This search asks which of 8 crystals of four elements reaches an effective hole mass of 0.69 mₑ, within 0.04 mₑ. The effective hole mass is computed for a single candidate at each step, with LDA in VASP. Before these calculations, all structures had been relaxed with HSE06.

The table below lists the minimum direct gap for every candidate, taken from earlier calculations.

```json
[
  {"candidate": "SrAlGaSe4", "structure": "P4/nbm", "minimum direct gap (eV)": 1.909},
  {"candidate": "Mg2AlAgS4", "structure": "I-42m", "minimum direct gap (eV)": 2.378},
  {"candidate": "Zn2GaNO2", "structure": "Cmc2_1", "minimum direct gap (eV)": 1.115},
  {"candidate": "ZnAl4As4Se", "structure": "R3m", "minimum direct gap (eV)": 1.379},
  {"candidate": "Zn4BeTe2Se3", "structure": "Imm2", "minimum direct gap (eV)": 0.993},
  {"candidate": "Sr2NbAlO6", "structure": "P4/mmm", "minimum direct gap (eV)": 1.190},
  {"candidate": "GaBiTeO6", "structure": "P312", "minimum direct gap (eV)": 2.518},
  {"candidate": "ScTaPb2O6", "structure": "I4/m", "minimum direct gap (eV)": 2.340}
]
```

Earlier results for crystals of four elements show that those with a larger minimum direct gap mostly have a larger effective hole mass. We use this to guide the choice. For Zn4BeTe2Se3, the first candidate, we obtain 0.22 mₑ. We need to go up, so we try a larger minimum direct gap: ZnAl4As4Se at 1.379 eV, which gives 0.27 mₑ. Too low. We move to ScTaPb2O6, whose minimum direct gap is larger at 2.340 eV, and get 0.74 mₑ. We need to come down, so we try a smaller minimum direct gap: SrAlGaSe4 at 1.909 eV, which gives 0.70 mₑ. That meets the target of 0.69 mₑ, and this crystal is the one we were after.